# InAlSb2 (P-4m2): setting the band gap with the strain along [001] under uniaxial stress

We want to find the strain along [001] under uniaxial stress at which InAlSb2 (P-4m2) has a band gap of 0.42 eV, give or take 0.01 eV. To find it, we run PBEsol calculations in VASP. The available settings are limited to 0, +0.8, +1.6 and +2.4 %.

Starting at 0 %, the result is 0.49 eV. The value from the first run, made at one end of the range of settings, is too high. The remaining candidates all lie on one side of it. Taking +0.8 % next, we get 0.45 eV. A straight line through the last two runs reaches the target at about +1.40 %. The nearest setting available is +1.6 %, which gives 0.42 eV. This lies within the tolerance around the target of 0.42 eV, and the search stops after three runs.